ZnTe (zinc blende): the pressure that gives a chosen mean nearest-neighbour distance

For ZnTe (zinc blende), the pressure is sought at which the mean nearest-neighbour distance equals 2.5838 Å to within 0.0020 Å. The runs use bond-order in LAMMPS 22 Jul 2025. Calculations can be done at 0, 1, 2, 3 and 4 GPa and at no other setting.

The search begins at 1 GPa, with a result of 2.5964 Å.

It is known that pressure usually brings the atoms closer together. With the current value too high, the search continues at 2 GPa, which yields 2.5837 Å.

This agrees with 2.5838 Å to within the tolerance, and the search is complete.

Between the runs, an interpolation gives about 1.99 GPa as the setting for exactly 2.5838 Å.